Strain along [100] under uniaxial stress as a control parameter for the mean nearest-neighbour distance of HfMoO5 (Pm)

For HfMoO5 (Pm), we look for the strain along [100] under uniaxial stress that gives a mean nearest-neighbour distance of 1.880 Å, accepting a deviation of 0.001 Å. The runs are done with UPET 0.3.1 at the PET-OMAD-S+D3(BJ) level. In this protocol, the allowed settings are fixed to -1.5, 0, +1.5 and +3 %. Intermediate settings cannot be run.

At 0 %, the first calculation gives 1.884 Å. Too high. To learn the direction, we make a second run at +3 %, which yields 1.877 Å.

Drawing a straight line through the last two results, we expect the target near +1.7 %. The closest setting we can use is +1.5 %. It gives 1.880 Å. The target is reached within the tolerance after three runs, and the search is complete.

The following table summarises the runs in the sequence in which they were performed.

| strain (%) | mean nearest-neighbour distance (Å) |
|---|---|
| 0 | 1.884 |
| 3 | 1.877 |
| 1.5 | 1.880 |